**Locating the biaxial strain in the (001) plane at which MoO3 (P2_1/c) reached the desired density**

The question was at which biaxial strain in the (001) plane the density of MoO3 (P2_1/c) would reach 4.536 g/cm³, within 0.006 g/cm³. Calculations with r2SCAN in the unnamed code were used to answer it. Calculations could be performed at -1, -0.5, 0 and +0.5 %, and at these settings alone.

At 0 %, the first calculation yielded 4.458 g/cm³. Because stretching a crystal usually lowers its density, and the value up to this point was too low, -0.5 % was taken as the next setting. It yielded 4.500 g/cm³. A linear estimate from the last two runs placed the target near -0.93 %. The run was made at the nearest available setting, -1 %, and gave 4.539 g/cm³. This result met the target of 4.536 g/cm³ within the tolerance, which ended the search after three runs.